We search for the strain along [001] under uniaxial stress that brings the uniaxial stress of AlP (zinc blende) to 0.777 GPa, with a tolerance of 0.200 GPa. Each run uses PET-OMAD-S in UPET. The choice of settings is limited to -2, -1, +1 and +2 %.

A first run at −2 % returns −1.457 GPa. So far the result is too low. We know that more stretching needs more tensile stress. This points to +1 % as the next setting, which gives 0.813 GPa.

The value is close enough to the target, so the search ends after two runs. An interpolation between the runs places exactly 0.777 GPa at about +0.95 %.